At which pressure does the volume per atom of ZnS (R3m) reach 18.464 Å³, within 0.060 Å³? To answer this, we ran Stillinger-Weber calculations in LAMMPS 22 Jul 2025. We only have calculations at 0, 3, 6 and 9 GPa, so those are the settings to choose from.

A first calculation at 0 GPa comes out at 19.741 Å³.
So far the result is too high. We know that pressure lowers the volume per atom, so the search moves to 6 GPa. That run gives 18.759 Å³.
Drawing a straight line through the last two results puts the target near 7.8 GPa. The nearest setting we can use is 9 GPa, with a result of 18.465 Å³.
This is close enough to the target of 18.464 Å³, and the search ends after three runs.